Which of the crystals that contain silicon has the wanted band gap

Let us find, among 11 crystals that contain silicon, one whose band gap is 9.7 eV within 0.2 eV. We calculate the candidates one by one with GLLB-SC in GPAW. The atomic positions and cell shapes were taken from a relaxation with PBE. Each candidate's mean atomic mass is known in advance and listed here.

| candidate | structure | mean atomic mass (u) |
|---|---|---|
| SiGe5 | I-4m2 | 65 |
| HfSi2GeO8 | Pmmm | 36 |
| Si5GeN8 | Pm | 23 |
| Si3GePb2N8 | Pm | 49 |
| SiSnC2 | R3m | 43 |
| Si3Ge5 | P-43m | 56 |
| SiO2 | P6_222 | 20 |
| Ti3Pt3SiGe2 | I-4m2 | 100 |
| SiGeN2O | P2_1 | 29 |
| Hf2Si3GeN8 | Pm | 45 |
| SiGe4SnN8 | P1 | 39 |

To choose the next candidate, we use a trend from earlier results for crystals that contain silicon: where the mean atomic mass is higher, the band gap is mostly smaller.

Starting with SiGeN2O, we get 5.9 eV. Being below the target, the result points to a lower mean atomic mass. For SiO2 (mean atomic mass 20 u), the calculation gave 9.6 eV. That meets the target: SiO2 gives 9.6 eV, close enough to 9.7 eV. The search took two runs.